The aim is to find the thickness of a film with (110) faces at which the electron affinity of CuInS2 (I-42d) reaches 4.32 eV within 0.02 eV. Each run uses PBE in GPAW. Only the settings 3.9, 5.9, 7.9 and 9.9 Å are available for calculation.

Run 1 is at 9.9 Å and gives 4.51 eV. At the starting setting, which lies at one end of the range, the value came out too high. All remaining candidates lie on one side of this setting. Of these, 5.9 Å was run next. Its result is 4.31 eV. This run at 5.9 Å gives 4.31 eV, which meets the target of 4.32 eV. The search took two runs.